Which biaxial strain in the (001) plane gives Fe3OsB4 (Pm) a density of 9.52 g/cm³, to within 0.01 g/cm³? PBE runs in VASP settle this. Runs are possible only at the following settings: -1, 0, +1 and +2 %.

A first run at 0 % yields 9.68 g/cm³. +1 % is chosen next, because the value is too high and stretching a crystal usually lowers its density. It gives 9.60 g/cm³.

The last two runs give a linear estimate of about +2.0 %. At +2 %, the nearest available setting, the result is 9.52 g/cm³. That is within the tolerance. The search stops here, after three runs.